This search looks for the share of Si replaced by Ge at which Si (diamond) has a mean nearest-neighbour distance of 2.4900 Å, within 0.0060 Å. Each run uses PBE in VASP 6.6.1. Runs are available only at 0, 37.5, 50, 87.5 and 100 %.

The first run, at 87.5 %, gives 2.4580 Å. This lies below the target. A single run cannot show the trend, so the next run is at 50 %. The result is 2.4232 Å. The result moved away from the target. A run on the other side, at 100 %, gives 2.4930 Å. The target of 2.4900 Å is reached within the tolerance. The search ends here after three runs.